## Which of the crystals that contain silicon has the wanted density

We search 13 crystals that contain silicon for one with a density of 3.047 g/cm³, within 0.200 g/cm³. Each candidate is calculated separately with LDA in Quantum ESPRESSO.

Known values of the mean atomic mass for the candidates:

| candidate | structure | mean atomic mass (u) |
|---|---|---|
| Co2NiSi3 | P4/mmm | 43.47 |
| Ca2MgCdSi4O12 | C2 | 26.06 |
| ZrTiNi2Si4 | Pm | 46.10 |
| LaCu2Si2 | Fmmm | 64.43 |
| TaNbSi | P3m1 | 100.65 |
| Si3SnO8 | C2 | 27.58 |
| HfSi2Ge3N8 | C2 | 40.33 |
| SiSe2O6 | P2_1/c | 31.34 |
| CoSiGe | half-Heusler | 53.22 |
| SiC | Imm2 | 20.05 |
| CoNiSi4 | R-3m | 38.33 |
| ZrHfV2Si4 | Pm | 60.49 |
| GaSi | CsCl type | 48.90 |

For crystals that contain silicon, those with a higher mean atomic mass mostly have a higher density. We use this to choose the next candidate.

For TaNbSi, the first candidate, the density is 9.939 g/cm³. Above target. Ca2MgCdSi4O12 has a lower mean atomic mass, 26.06 u, and gives 3.875 g/cm³. This is too high, so we pick a crystal with a lower mean atomic mass: SiC, at 20.05 u. It gives 3.020 g/cm³. SiC gives 3.020 g/cm³, close enough to 3.047 g/cm³. Total: three runs.